Share of Sn replaced by Si as a means to set the effective electron mass of Ti4PdPt3Sn4 (P-43m)

rVV10 calculations with VASP 6.6.1 locate the share of Sn replaced by Si giving Ti4PdPt3Sn4 (P-43m) an effective electron mass of 0.68 mₑ (tolerance 0.03 mₑ). Structures were relaxed beforehand with r2SCAN. Calculations are available only at 25, 50, 75 and 100 %.

The first run, at 100 %, gives 0.52 mₑ. Since the first run used an end setting and fell short, the remaining candidates lie on one side only. The next run, at 50 %, gives 0.66 mₑ. This meets the target of 0.68 mₑ within tolerance, ending the search after two runs.